## Search over the strain along [0001] under uniaxial stress for a target band gap of Zn2TeSe (P3m1)

I wanted to know at which strain along [0001] under uniaxial stress the band gap of Zn2TeSe (P3m1) would come to 0.49 eV, within 0.01 eV. This was worked out with PBE calculations in GPAW. For this question, the available settings were 0, +1, +2 and +3 %, and each run used one of these values.

At +1 %, the first calculation gave 0.44 eV.
The value was below the target. Since one run could not show the direction, a second run was made at 0 %, which gave 0.48 eV.
The result was within the tolerance, and the search ended here after two runs.